Which of 10 crystals that contain tellurium has a density of 6.83 g/cm³, within 0.10 g/cm³? The density is calculated with PBE in VASP 6.6.1, one candidate at a time.

We already know the mean atomic mass of every candidate. The values are listed here.

<table>
<tr><th>candidate</th><th>mean atomic mass (u)</th></tr>
<tr><td>NaTe2 (P4/mmm)</td><td>93</td></tr>
<tr><td>Nb2SnTe3 (R-3m)</td><td>115</td></tr>
<tr><td>CdTe3 (ReO3 type)</td><td>124</td></tr>
<tr><td>ZnCd3Te4 (P4/mmm)</td><td>114</td></tr>
<tr><td>Be3Te2Se (I-4m2)</td><td>60</td></tr>
<tr><td>NbMoTe4 (P-6m2)</td><td>117</td></tr>
<tr><td>Bi4Te (P-43m)</td><td>193</td></tr>
<tr><td>Mg5Te (I4/mmm)</td><td>42</td></tr>
<tr><td>Si3Sb2Te (P6/mmm)</td><td>76</td></tr>
<tr><td>NaAsTe3 (cubic perovskite)</td><td>96</td></tr>
</table>

The choice follows a trend seen in earlier results for crystals that contain tellurium. Those with a higher mean atomic mass mostly have a higher density. Bi4Te is calculated first. It gives 7.91 g/cm³. The result is too high. We turn to a lower mean atomic mass and choose NbMoTe4 (117 u). It yields 6.94 g/cm³. The last two results define a straight line. It meets the target at a mean atomic mass of about 108 u. ZnCd3Te4, at 114 u, is nearest among those left. It yields 6.85 g/cm³. This meets the target of 6.83 g/cm³, so the search ends here.